**Candidates among crystals of space group R-3m with a prescribed volume per atom**

Among 13 crystals of space group R-3m, one with a volume per atom of 20.2 Å³, within 0.6 Å³, was searched for by calculating candidates one by one with PET-OMat-S in UPET 0.3.1.

Each candidate's mean atomic mass, known in advance, appears in the table below.

| candidate | mean atomic mass (u) |
|---|---|
| GaIn3N4 | 58.8 |
| NbVSi2 | 50.0 |
| InP3 | 51.9 |
| Zr3Sn3N8 | 53.0 |
| InCd2Ag4Pd | 109.7 |
| Al4Sn | 45.3 |
| Cu2SbBr | 82.2 |
| Ta2Nb3C5 | 70.1 |
| Ti4VN5 | 31.2 |
| CsGa7 | 77.6 |
| HgPb3Te4 | 166.6 |
| CoRuMo4 | 90.6 |
| NaCoO2 | 28.5 |

The choice of the next candidate was based on earlier results for crystals of space group R-3m, in which a higher mean atomic mass mostly accompanies a larger volume per atom.

We began with HgPb3Te4, whose volume per atom comes out as 33.8 Å³. Being too high, the value calls for a lower mean atomic mass. For Cu2SbBr, with 82.2 u, the result is 19.9 Å³. This crystal is therefore the one sought, and the search ended after two runs.